## Determination of the share of Ti replaced by Si yielding a specified mean nearest-neighbour distance for TiO2 (P4_2/mnm)

Calculations with PBEsol in GPAW were used to find the share of Ti replaced by Si at which TiO2 (P4_2/mnm) attains a mean nearest-neighbour distance of 1.86 Å, within 0.01 Å. Runs are restricted to the settings 0, 25, 50, 75 and 100 %.

The calculation at 100 %, the first of the series, gave 1.77 Å. Since the first run, at the outermost setting, gave too low a value, only one direction was left open. Accordingly, 50 % was examined next, and 1.80 Å was obtained. The last step went in the right direction but not far enough, so the next run was made further on, at 25 %. It gave 1.86 Å. With this, the target was reached to within the tolerance after three runs in total.

In the following table, each run is listed in the order of its execution.

\begin{tabular}{lr}
\hline
share replaced (\%) & mean nearest-neighbour distance (Å) \\
\hline
100 & 1.77 \\
50 & 1.80 \\
25 & 1.86 \\
\hline
\end{tabular}